## Tuning the band gap of C (diamond) by thickness of a hydrogen-capped film with (110) faces

This section asks which thickness of a hydrogen-capped film with (110) faces gives C (diamond) a band gap of 2.008 eV, within 0.020 eV, and answers it with PBEsol calculations in VASP. Calculations can be done at 3.8, 10.1, 16.4 and 22.7 Å and at no other setting.

At 22.7 Å, the first run gives 1.966 eV.

A value that is too low at the outermost setting leaves a single direction open. The search therefore continues with 10.1 Å and obtains 2.100 eV.

The target lies between the results at 10.1 Å and 22.7 Å, so the next run is at 16.4 Å, between them. It gives 2.009 eV.

With this value the target of 2.008 eV is met, and no further run is needed.